Locating the biaxial strain in the (001) plane at which NaZnF3 (Pnma) reaches a target density

Using the chgnet package with CHGNet 0.3.0, we locate the biaxial strain in the (001) plane at which NaZnF3 (Pnma) reaches a density of 4.01 g/cm³ to within 0.01 g/cm³. The available settings are limited to -3, -1.5, 0 and +1.5 %.

A first run at 0 % gives a value of 3.94 g/cm³.

The current value is too low. Since stretching a crystal usually lowers its density, the next run uses −1.5 % and gives 4.00 g/cm³. The result meets the target of 4.01 g/cm³ within the tolerance, so the search stops after two runs.